### Tuning the mean nearest-neighbour distance of CsSrCl3 (Cmcm) through the biaxial strain in the (100) plane

Using SevenNet 0.13.0 with SevenNet-l3i5+D3(BJ), we search for the biaxial strain in the (100) plane at which the mean nearest-neighbour distance of CsSrCl3 (Cmcm) equals 3.014 Å to within 0.002 Å. Only the following settings can be computed: -0.75, 0, +0.75 and +1.5 %.

The first run, at 0 %, gives 3.001 Å. We know that stretching a crystal usually moves its atoms apart. With the current value too low, this points to +1.5 % as the next setting, and the run there gives 3.020 Å. A straight line through the last two runs reaches the target at about +1.03 %. The nearest setting available is +0.75 %, which gives 3.010 Å. The search ends without a matching setting. The settings +0.75 % and +1.5 % are neighbours, and the target of 3.014 Å lies between their results, but neither result falls within the tolerance. The closer of the two is +0.75 %, with 3.010 Å. A straight line between the two results would reach the target at about +1.05 %.